The search looks among 15 crystals that contain magnesium for one with a mean nearest-neighbour distance of 2.5966 Å, within 0.0400 Å. Each candidate is calculated in turn with PBE+D3(BJ) in GPAW 26.7.0.

The mean atomic mass of each candidate is already known. It is listed below.

| candidate | structure | mean atomic mass (u) |
|---|---|---|
| SrMgSi | P-6m2 | 47 |
| MgZnAsI | P3m1 | 73 |
| MgO | wurtzite | 20 |
| Mg2CdHgI8 | Pm | 115 |
| MgCdTe2 | I-42d | 98 |
| MgSnO2 | Pmm2 | 44 |
| MgCdNF | P3m1 | 42 |
| MgI2 | P4/mmm | 93 |
| CaMg2Cl6 | C2/m | 33 |
| Mg2AsBr | P3m1 | 51 |
| MgZnO2 | P3m1 | 30 |
| MgZn2Te3 | P6_3mc | 90 |
| CaMgPI | R3m | 56 |
| MgGeN2 | P3m1 | 31 |
| MgSiN2 | R3m | 20 |

In crystals that contain magnesium, the mean atomic mass and the mean nearest-neighbour distance mostly rise together, as earlier results show. Those with a higher mean atomic mass thus tend to have a larger mean nearest-neighbour distance. This guided the search. The search begins with MgSnO2, which gives 2.0517 Å. This is too low. A crystal with a higher mean atomic mass is next. This is MgZn2Te3, with a mean atomic mass of 90 u. It gives 2.6555 Å. The result is too high. The next crystal, MgZnAsI, has a lower mean atomic mass of 73 u. It yields 2.5566 Å. This crystal is therefore the one sought.